### Tuning the lattice parameter c of AlCuSeS (P-4) by share of Se replaced by Te

Aim: the share of Se replaced by Te that brings the lattice parameter c of AlCuSeS (P-4) to 11.0273 Å, within 0.0200 Å. Method: r2SCAN in VASP 6.6.1. I can run the calculations only at the following settings: 0, 25, 50, 75 and 100 %.

The first run, at 25 %, gives 10.8541 Å. With the value below the target and only one run done, I probe at 0 %. The result is 10.7486 Å. A straight line through the last two runs reaches the target at about 66 %. The nearest available setting is 75 %, which gives 11.0322 Å. This is within the tolerance, so I stop here.